**Exercise: setting the minimum direct gap of CaSiO3 (cubic perovskite) by changing the biaxial strain in the (001) plane**

In this exercise, we look for the biaxial strain in the (001) plane at which CaSiO3 (cubic perovskite) has a minimum direct gap of 5.223 eV, to within 0.020 eV. The calculations use PBEsol in ABINIT 10.8.3. Keep in mind that runs exist for -2.25, -1.5, -0.75 and 0 % only.

The first run, at 0 %, gives 5.095 eV. With −0.75 %, the next run gives 5.221 eV. This is the only direction left, because the first run used the last setting at one end of the range and its value was too low. That meets the target of 5.223 eV within the tolerance, and the search ends.